# Matching a required density within a set of crystals of two elements

Using PBEsol in VASP 6.6.1, the density is calculated for one candidate after another, in order to find which of 10 crystals of two elements reaches 7.656 g/cm³ within 0.400 g/cm³. Already known for all candidates is the mean atomic mass, listed in the table below.

```
candidate  structure  mean atomic mass (u)
ZrTa4           I4/m                 163.0
ScBe5         P6/mmm                  15.0
WSb2            Pnnm                 142.5
AlCo           P-3m1                  43.0
Ag4Se3          R-3m                  95.5
Ge7Sn         Pmn2_1                  78.4
Nb2W            Fmmm                 123.2
ZrO2          P2_1/c                  41.1
Bi3Sb            R3m                 187.2
TaIr3       P6_3/mmc                 189.4
```

Among crystals of two elements, a higher mean atomic mass has in earlier results mostly gone with a higher density, and the search is guided accordingly.

1. The search begins with Bi3Sb. Its density is calculated to be 9.321 g/cm³.
2. The value is too high. Taking ZrTa4 next, whose mean atomic mass is 163.0 u and thus lower, gives 14.624 g/cm³.
3. Against the rule of thumb, the result for ZrTa4 lies further from the target. Evidently the mean atomic mass does not account for everything, and the search goes on. As the value exceeds the target, the next candidate should have a lower mean atomic mass. This is Ge7Sn, at 78.4 u, which gives 5.378 g/cm³.
4. The last two results suggest, by a linear estimate, a mean atomic mass of about 99.2 u. Ag4Se3 is closest among those left, at 95.5 u. It yields 7.907 g/cm³.

The result matches the target of 7.656 g/cm³ within the tolerance, so this crystal is the one looked for, found after four runs.